At which biaxial strain in the (0001) plane does the in-plane stress of Au3Pt2 (R-3m) reach −6.942 GPa, within 0.600 GPa? Calculations with OFR2 in VASP answer this. The data set covers -2, -1, +1 and +2 % and no other settings.

We start at −1 %. This gives −3.154 GPa.

The value so far is too high. Since more stretching needs more tensile stress, the next run uses −2 %. It gives −6.880 GPa. That is within the tolerance. In total the search took two runs.